## A target maximum zone-centre phonon frequency without LO shift among crystals of three elements

Our search covers 8 crystals of three elements. The target is a maximum zone-centre phonon frequency without LO shift of 339.63 cm⁻¹ with a tolerance of 10.00 cm⁻¹. Each step is one calculation with PET-OMat-S in UPET 0.3.1. The mean atomic mass is already known for every candidate. It is listed below.

```
candidate          mean atomic mass (u)
Li2HgBi (F-43m)                  105.86
ScZr3N (Cmcm)                     66.53
NaPdSi2 (Cmcm)                    46.40
Sc2SeS (R-3m)                     50.24
TaW4N5 (P-6m2)                    98.63
CoCuAg2 (Heusler)                 84.55
K3NaHg8 (P3m1)                   145.42
Ga2NiO4 (I4/mmm)                  37.45
```

Earlier results for crystals of three elements show that those with a higher mean atomic mass mostly have a lower maximum zone-centre phonon frequency without LO shift. We use this to guide the choice. We begin with Ga2NiO4. Its maximum zone-centre phonon frequency without LO shift comes out as 747.23 cm⁻¹. We are above the target, so the next crystal should have a higher mean atomic mass. Li2HgBi fits, with 105.86 u, and gives 217.32 cm⁻¹. A straight line through the last two results puts the target at a mean atomic mass of about 90.07 u. Of the crystals left, CoCuAg2 comes nearest, with 84.55 u. It gives 191.61 cm⁻¹. The result for CoCuAg2 moved away from the target, against the rule of thumb. So the mean atomic mass is not all that matters. The search goes on. We are below the target, so the next crystal should have a lower mean atomic mass. Sc2SeS fits, with 50.24 u, and gives 336.77 cm⁻¹. That is close enough to 339.63 cm⁻¹, and the search ends with this crystal.